## Which of the sheets that contain tellurium comes closest to the wanted work function

Among 11 sheets that contain tellurium, one is sought whose work function equals 4.550 eV to within 0.020 eV. Candidates are calculated one by one with rev-vdW-DF2 in CP2K 2026.2. Earlier calculations provide the following mean nearest-neighbour distance for the candidates.

```
candidate          form  mean nearest-neighbour distance (Å)
TaMoTe4    single layer                                 2.80
ReMoTe4    single layer                                 2.73
NbWTe4     single layer                                 2.77
Hf3TiTe8       2 layers                                 2.85
PtTe           2 layers                                 2.66
WMoTe4     single layer                                 2.75
TiSnPTe2   single layer                                 2.73
HfTiPTe2   single layer                                 2.66
NbMoTe4    single layer                                 2.80
ZrTiPTe2   single layer                                 2.67
ReWTe3S    single layer                                 2.56
```

In earlier results for sheets that contain tellurium, the mean nearest-neighbour distance and the work function mostly rise together: a larger mean nearest-neighbour distance comes with a larger work function. The search uses this.

The search starts with NbWTe4, which gives 5.078 eV.

The value lies above the target. Next comes ReWTe3S, which has a smaller mean nearest-neighbour distance, namely 2.56 Å, and gives 4.533 eV.

This crystal is the one sought, and the search ends.